For K6ZnSe4 (P6_3mc) I look for the biaxial strain in the (0001) plane at which the in-plane stress comes to 0.277 GPa, within 0.060 GPa, using PBE calculations in VASP. For this question I work with the settings -1.5, -0.75, +0.75 and +1.5 % only, because those are the ones at which a run can be done.

The first run, at −1.5 %, gives −0.582 GPa. I have a value that is too low. Because more stretching needs more tensile stress, the next setting to try is −0.75 %, and it yields −0.286 GPa. From a straight line through the two latest points I estimate about +0.68 %. So I run at +0.75 %, the nearest setting available, and find 0.274 GPa. That meets the target 0.277 GPa within the tolerance, and I stop.

For reference, here are all of these runs in the order I carried them out.

\begin{tabular}{lr}
\hline
strain (\%) & in-plane stress (GPa) \\
\hline
-1.5 & -0.582 \\
-0.75 & -0.286 \\
0.75 & 0.274 \\
\hline
\end{tabular}